One of 10 crystals of three elements is to be identified whose minimum direct gap comes to 0.862 eV, within 0.200 eV. The candidates are calculated in turn with PW91 in Quantum ESPRESSO. The structures used here are those obtained earlier by relaxation with LDA.

The following table lists the candidates together with the mean atomic mass of each, already known.

\begin{tabular}{lr}
\hline
candidate & mean atomic mass (u) \\
\hline
Pb4Te3Se (R-3m) & 161.32 \\
Al2SbAs (R3m) & 62.66 \\
CaBe2As2 (P-3m1) & 41.59 \\
CaHfO3 (Pnma) & 53.31 \\
GaIn3O6 (R3) & 51.02 \\
Si2GeN4 (R3m) & 26.40 \\
MgBe2As2 (P-3m1) & 38.43 \\
Sc3GaO6 (R3) & 30.06 \\
SrHfN2 (R-3m) & 73.53 \\
TiSiC2 (P3m1) & 24.99 \\
\hline
\end{tabular}

Within crystals of three elements, those with a higher mean atomic mass have in earlier results mostly shown a smaller minimum direct gap. The next candidate is chosen with this in mind.

The search begins with CaHfO3. Its minimum direct gap is 4.752 eV. Since the value is too high, the search moves to a higher mean atomic mass and takes Pb4Te3Se (161.32 u), which yields 0.525 eV. This is too low, so a crystal with a lower mean atomic mass is taken next: SrHfN2, with a mean atomic mass of 73.53 u. It gives 0.811 eV. The crystal sought has thereby been found, after three runs in total.